At what pressure does the minimum direct gap of Si2GeO6 (C222) come to 4.580 eV, within 0.009 eV? Calculations with PBEsol in GPAW provide the answer. I could run the calculations only at the following settings: 0, 3, 6 and 9 GPa.

The first run, at 9 GPa, gave 4.646 eV.
At the extreme setting used first, the result came out too high. This left settings on one side only, and the following run, at 6 GPa, gave 4.640 eV.
The last step went the right way but not far enough, so I continued to 3 GPa, which gave 4.574 eV.
This is within the tolerance, so the search ended there after three runs.